### Finding the pressure that gives MgF2 (Pa-3) a chosen lattice parameter a

For MgF2 (Pa-3), what pressure gives a lattice parameter a of 4.819 Å within 0.010 Å? Calculations with r2SCAN, done in GPAW 26.7.0, will tell us. The calculations can only be run at the following settings: 0, 5, 10 and 20 GPa.

Our first calculation is at 0 GPa. The result is 4.942 Å.
The result so far is too high. Since pressure usually shortens the lattice parameters, the next setting should lie on the side that corrects this, so we ran 10 GPa, which gave 4.821 Å.
This result meets the target within the tolerance, so we stopped the search at this point.